Calculations with SevenNet-0, performed in SevenNet 0.13.0, were used to establish at which biaxial strain in the (100) plane the density of NiPt3Si4 (Pm) came to 10.67 g/cm³ within a tolerance of 0.01 g/cm³. No settings other than 0, +1, +2 and +3 % could be used for the runs.

A first calculation was carried out at 0 % and gave 10.75 g/cm³.

The current value was too high, and because stretching a crystal usually lowers its density, the search turned to the side this implied. At +1 % the result was 10.67 g/cm³. This value satisfied the tolerance set for the target, and the search finished after two runs in total.